We ask at which biaxial strain in the (110) plane the volume per atom of Cs3TaO8 (I-42m) reaches 19.737 Å³, within 0.050 Å³. We answer this with PET-OMat-S calculations in UPET. Calculations are available only at -1.5, 0, +1.5 and +3 %.

The first run, at 0 %, gives 20.021 Å³. The result to date is too high. The next step follows from the fact that stretching a crystal usually gives it more volume. Setting -1.5 % gives 19.748 Å³. With this result inside the tolerance, the search stops.